We're looking among 9 crystals that contain barium for one with a minimum direct gap of 3.895 eV, to within 0.100 eV. We work through them one by one, using SCAN in VASP 6.6.1. The structures themselves were relaxed beforehand with LDA.

What we do know up front is the mean atomic mass of every candidate:

| candidate | structure | mean atomic mass (u) |
|---|---|---|
| BaCO3 | C2/m | 39 |
| BaCO3 | R32 | 39 |
| BaCO3 | Pnma | 39 |
| Ba2HfTiO6 | P4/mmm | 60 |
| BaCO3 | P6_3/mmc | 39 |
| Ba2InSbSe5 | Cmc2_1 | 101 |
| Ba2ZrTiO6 | P4/mmm | 51 |
| Ba2TiSnO6 | Fm-3m | 54 |
| Ba3W2O9 | R-3c | 66 |

Looking at earlier results for crystals that contain barium, we see that a higher mean atomic mass usually comes with a smaller minimum direct gap. That tells us where to look.

We begin with Ba2InSbSe5 and get a minimum direct gap of 1.577 eV. Since the result is below the target, we pick Ba3W2O9 with its lower mean atomic mass of 66 u. That gives 3.912 eV. So this is the crystal we were looking for.